Search over pressure for TaAl2 (P6_222), target mean nearest-neighbour distance 2.67 Å within 0.01 Å, using AM05 in VASP. Runs are possible only at 0, 4, 8, 12 and 16 GPa.

First run at 4 GPa: 2.69 Å. So far the value is too high. It is known that pressure usually brings the atoms closer together, so the next run uses 12 GPa and gives 2.65 Å. The last two points, joined by a straight line, give about 8.0 GPa. Closest available is 8 GPa, giving 2.67 Å. That meets the target of 2.67 Å within tolerance after three runs. Search complete.